Screening crystals of four elements for a prescribed minimum direct gap

Among 12 crystals of four elements, we look for one with a minimum direct gap of 0.779 eV within 0.100 eV. The minimum direct gap is calculated for one candidate at a time with r2SCAN in GPAW 26.7.0. The candidates and their known mean atomic masses are listed below.

| candidate | structure | mean atomic mass (u) |
|---|---|---|
| Y3Sc2InN6 | P2/m | 46.3 |
| CaZnIN | R3m | 61.6 |
| K2AgSbCl6 | Fm-3m | 52.1 |
| ZnCd2HgS4 | Pm | 77.4 |
| YSc2InO6 | R3 | 39.0 |
| Mg3Hg3Te5Se | P3m1 | 116.0 |
| LaYIn2O6 | P3m1 | 55.3 |
| BeAl2P2S | P-6m2 | 26.2 |
| Zn2CdHg3Te6 | Cm | 134.2 |
| KNa2PS4 | I-42m | 30.5 |
| RbKCd2F6 | Fm-3m | 46.3 |
| SrTi2SnO6 | Fm-3m | 39.8 |

Among crystals of four elements, a higher mean atomic mass mostly goes with a smaller minimum direct gap. This is known from earlier results. We use it to choose the next candidate.

Starting with Y3Sc2InN6, the result is 0.984 eV. This result is too high, so the next candidate should have a higher mean atomic mass. It is K2AgSbCl6, with a mean atomic mass of 52.1 u, and gives 2.660 eV. Contrary to the expected trend, K2AgSbCl6 lies further from the target. The mean atomic mass alone does not decide the outcome. Since the value is too high, Mg3Hg3Te5Se is taken next for its higher mean atomic mass of 116.0 u. The result is 0.721 eV. This value is within the tolerance. The search ends with this crystal, after three runs.